To find the pressure at which Sc2O3 (R-3c) has a lattice parameter c of 14.30 Å (within 0.01 Å), calculations were run with rigid-ion Morse using LAMMPS. Within this data set, results can only be looked up at 0, 2, 4 and 6 GPa.

Starting at 0 GPa, the calculation gives 14.44 Å. The current value is too high, and pressure usually shortens the lattice parameters. The search therefore moves to 4 GPa, which gives 14.34 Å. A straight line through the last two runs reaches the target at about 5.6 GPa. The nearest available setting is 6 GPa, which gives 14.30 Å. This meets the target of 14.30 Å within the tolerance. The search took three runs in total.

For reference, every run mentioned so far is collected in the following table in the order it was carried out.

```
pressure (GPa)  c (Å)
0               14.44
4               14.34
6               14.30
```